Finding the pressure that gives SrS (rock salt) a target band gap

We search for the pressure that sets the band gap of SrS (rock salt) to 4.02 eV within 0.02 eV. Each run uses TASK in GPAW 26.7.0. Before computing these properties, we relaxed each structure with r2SCAN. Calculations are available only at 0, 1.5, 3 and 4.5 GPa.

We begin with 3 GPa, which gives 3.90 eV. The first value is too low. To learn which way to move, we run at 0 GPa. This gives 4.05 eV. The target lies between the results at 0 GPa and 3 GPa, so the next run is at 1.5 GPa, between the two. It gives 3.97 eV. The search ends without a setting inside the tolerance. The target, 4.02 eV, falls between the results of the neighbours 0 GPa and 1.5 GPa. Of these, 0 GPa is closer, at 4.05 eV. A linear estimate places the target at about 0.6 GPa.